The aim is a crystal among 10 films that contain iridium whose density of states near the Fermi level is 1.72 states/eV per atom, within 0.05 states/eV per atom. The density of states near the Fermi level is obtained with PBE in CP2K 2026.2 for one candidate after another. For each candidate, the mean nearest-neighbour distance is known from earlier calculations:

| candidate | crystal structure | film | mean nearest-neighbour distance (Å) |
|---|---|---|---|
| CoNi2IrSi2Ge2(001) | – | 9 Å, Ir at the surface | 2.3473 |
| Zr2Al3Ir3(111) | – | 9 Å, Al at the surface | 2.7170 |
| Pd2Ir(010) | Cmmm | 5.8 Å | 2.7191 |
| LaIr2As2(100) | P4/nmm | 8.7 Å | 2.6008 |
| PdIrGe(100) | P4/nmm | 5.8 Å | 2.4959 |
| PtIrSi2(010) | P2_1/m | 3.6 Å | 2.3762 |
| Ti2Ir2Si3Ge(010) | – | 9 Å, Ge at the surface | 2.4221 |
| PdIr(110) | P4/mmm | 5.8 Å | 2.6885 |
| IrRu(11-20) | WC type | 5.5 Å | 2.5793 |
| CoIrMo2(101) | – | 8 Å, Ir at the surface | 2.5795 |

Earlier data on films that contain iridium show that the density of states near the Fermi level is mostly higher where the mean nearest-neighbour distance is larger. This holds for films that contain iridium and directs the search. First, CoIrMo2(101) is calculated: 1.06 states/eV per atom. This is too low, so a crystal with a larger mean nearest-neighbour distance is next: Pd2Ir(010), at 2.7191 Å. It gives 1.87 states/eV per atom. Linear estimation places the target at a mean nearest-neighbour distance near 2.6932 Å. Among the candidates left, PdIr(110) lies nearest, at 2.6885 Å, and its result is 1.70 states/eV per atom. This crystal satisfies the target, and no further candidates are needed.